**Finding the number of layers at which ZrS2 (CdI2 type) has the electron affinity we want**

Take ZrS2 (CdI2 type). We change its number of layers until the electron affinity is 5.417 eV, within 0.006 eV. The calculations are SCAN, done in VASP 6.6.1. All structures had already been relaxed with PBE+D3(BJ). The values here were calculated on those structures. The catch is that runs exist for 1, 2, 3 and 4 layers and for nothing in between.

We start at 4 layers. The result is 5.431 eV. With the extreme setting yielding an excessive value in the first run, the remaining candidates all lie on a single side. The subsequent calculation at 2 layers returns 5.384 eV. Now the target is caught between 2 layers and 4 layers. We run at 3 layers. The result is 5.416 eV. That result falls inside the tolerance. The search ends here, with three runs in total.